Suppose we need NbWMo2Se8 (P-6m2) with a transverse strain of -0.31 %, within 0.03 %. Which strain along [1-100] under uniaxial stress achieves this? Calculations with r2SCAN+rVV10 in VASP will tell. Calculations are available only at the following settings: -1.5, -0.75, +0.75 and +1.5 %.

A first calculation at +0.75 % returns -0.17 %. So far the result is too high. We know that a crystal that is stretched in one direction usually shrinks across it. Following that, the next run uses +1.5 % and yields -0.32 %. With this result inside the tolerance, the search ends after two runs. By interpolation, the setting for exactly -0.31 % is about +1.450 %.